## Searching crystals that contain germanium for a target effective hole mass

Using PBE in CP2K, the effective hole mass is calculated candidate by candidate until one of the 13 crystals that contain germanium comes within 0.20 mₑ of 1.19 mₑ. The table below lists the band gap of each candidate, taken from earlier calculations.

\begin{tabular}{lrr}
\hline
candidate & structure & band gap (eV) \\
\hline
Si5Ge6Sn & C2 & 0.46 \\
ZrTiGe2O6 & R3m & 2.44 \\
Hf3Ge3N8 & C2 & 1.77 \\
ZrGe2O6 & Immm & 0.52 \\
KGe2BiP4 & I-4 & 0.30 \\
ZnGe2O5 & Cmcm & 1.01 \\
Ge4Sn2TeSeS4 & Amm2 & 0.57 \\
AlInSiGeO7 & P1 & 2.73 \\
HfSi2GeO8 & P1 & 3.79 \\
ZrSi2GeO8 & P3 & 4.34 \\
SiGeO4 & P6\_3 & 4.09 \\
ZrHfGe2O8 & Cm & 3.29 \\
LiTaGeO5 & Pnma & 3.85 \\
\hline
\end{tabular}

Among crystals that contain germanium, a larger band gap has mostly gone with a larger effective hole mass in earlier results, and the search uses this as a guide.

The first candidate is SiGeO4, and its effective hole mass comes out as 2.09 mₑ. The result exceeds the target. Moving to a smaller band gap, the next candidate is AlInSiGeO7 (2.73 eV), which gives 4.02 mₑ. The result for AlInSiGeO7 moved away from the target, against the rule of thumb, so band gap is not all that counts. The search goes on. With the result too high, KGe2BiP4 follows, having a smaller band gap of 0.30 eV. It gives 0.60 mₑ. A linear estimate from the last two results gives a band gap of about 0.72 eV. With 0.57 eV, Ge4Sn2TeSeS4 is the closest of the remaining crystals, and it yields 0.16 mₑ. This does not fit the rule of thumb: the result for Ge4Sn2TeSeS4 is further from the target, showing that band gap alone does not settle it. The search continues. With the result too low, Hf3Ge3N8 follows, having a larger band gap of 1.77 eV. It gives 1.04 mₑ. Here the search is complete. This is the crystal that matches 1.19 mₑ.